At what biaxial strain in the (100) plane does the volume per atom of VNi2 (Immm) reach 10.99 Å³ within 0.01 Å³? Runs with PBEsol in VASP settle this. Calculations are available only at -1.5, -1, -0.5 and 0 %, so the answer must be chosen from these settings.

In the first run, at -0.5 %, the value obtained is 10.93 Å³.

Because stretching a crystal usually gives it more volume, a value that is too low calls for a move to 0 %. That setting gives 10.99 Å³.

The result is within the tolerance, which ends the search after two runs.